Searching films that contain phosphorus for a target electron affinity

We search among 9 films that contain phosphorus for one with an electron affinity of 3.581 eV within 0.020 eV, computing one candidate at a time with PBEsol+D3(BJ) in SIESTA 5.4.2. The structures come from a prior relaxation with PBEsol.

Earlier calculations give the band gap for every candidate, as the following table shows.

```json
[
  {"candidate": "GaInP2(100)", "crystal structure": "Pmn2_1", "film": "8.0 Å", "band gap (eV)": 1.303},
  {"candidate": "AlP(11-20)", "crystal structure": "wurtzite", "film": "13.5 Å", "band gap (eV)": 1.657},
  {"candidate": "Ga2InSb2P(100)", "crystal structure": "I-4m2", "film": "8.5 Å", "band gap (eV)": 0.185},
  {"candidate": "In5Sb3AsP(11-20)", "crystal structure": "R3m", "film": "6.7 Å", "band gap (eV)": 0.309},
  {"candidate": "GaIn2P3(100)", "crystal structure": "I-4m2", "film": "4.0 Å", "band gap (eV)": 1.584},
  {"candidate": "Ga4InSb4P(010)", "crystal structure": "Cm", "film": "4.3 Å", "band gap (eV)": 1.192},
  {"candidate": "Ga3As2P(100)", "crystal structure": "Pmn2_1", "film": "7.9 Å", "band gap (eV)": 1.060},
  {"candidate": "In5As2P3(11-20)", "crystal structure": "R3m", "film": "4.2 Å", "band gap (eV)": 1.722},
  {"candidate": "Ga2AsP(11-20)", "crystal structure": "R3m", "film": "3.9 Å", "band gap (eV)": 1.707}
]
```

Among films that contain phosphorus, a larger band gap has mostly gone together with a smaller electron affinity in earlier results, and the search makes use of this.

For AlP(11-20), the first candidate, we obtain an electron affinity of 3.894 eV. The result lies above the target. We move to a larger band gap and choose In5As2P3(11-20) (1.722 eV), which yields 3.530 eV. Too low. Next comes Ga2AsP(11-20), with a smaller band gap of 1.707 eV. We obtain 3.593 eV. The result lies within the tolerance. We take this crystal as the answer and end the search.